# Searching crystals that contain silicon for a given Young's modulus

Among 11 crystals that contain silicon, which one has a Young's modulus of 173.17 GPa, within 8.00 GPa? I find out with SevenNet-0+D3(BJ) calculations in SevenNet, one crystal at a time.

The table below lists the volume per atom of each candidate, taken from earlier calculations.

| candidate | volume per atom (Å³) |
|---|---|
| SiGeSn2O8 (Pm) | 10.526 |
| Ga4SiSnO10 (Amm2) | 11.191 |
| TiSiO4 (R-3m) | 20.443 |
| Mg4Si3GeN8 (P1) | 10.867 |
| Cd2SiGeO6 (R3) | 11.037 |
| Sc2ZnSiO6 (P2_1/c) | 9.761 |
| Si6SnC7 (R3m) | 11.071 |
| Ti2SiSnO8 (Cmm2) | 10.286 |
| ScInSiGeO7 (P1) | 12.424 |
| TiSiN2O (Cc) | 14.156 |
| ZnGa2SiAs4 (I-42m) | 22.255 |

For crystals that contain silicon, a larger volume per atom has mostly gone with a lower Young's modulus in earlier results, and this guides my choice.

I start with ZnGa2SiAs4. The calculation gives 59.46 GPa.

The result is below the target. I therefore choose TiSiN2O, with a smaller volume per atom of 14.156 Å³, and get 101.36 GPa.

I need a higher value, so I go to a crystal with a smaller volume per atom. For Ti2SiSnO8, with 10.286 Å³, I get 273.75 GPa.

By a straight line through the two latest results, the target should lie at a volume per atom near 12.544 Å³. The remaining crystal closest to this is ScInSiGeO7 (12.424 Å³). Its result is 138.25 GPa.

I draw a straight line through the last two points and read off a volume per atom of about 11.873 Å³. Among those left, Ga4SiSnO10 (11.191 Å³) is nearest, and I get 174.05 GPa.

That fits 173.17 GPa within the tolerance, and the search ends after five runs.